## Search over biaxial strain in the (11-20) plane for the wanted density of LiNbO3 (R-3c)

For LiNbO3 (R-3c), we are looking for the biaxial strain in the (11-20) plane that gives a density of 4.45 g/cm³ within 0.01 g/cm³. Each run is a PBE calculation in Quantum ESPRESSO. Runs are only possible at 0, +0.5, +1 and +1.5 %.

The first run, at +1.5 %, gives 4.42 g/cm³. So far the result is too low. Since stretching a crystal usually lowers its density, we moved to +1 % next, and that gave 4.45 g/cm³. With that inside the tolerance, we can stop. The search used two runs altogether.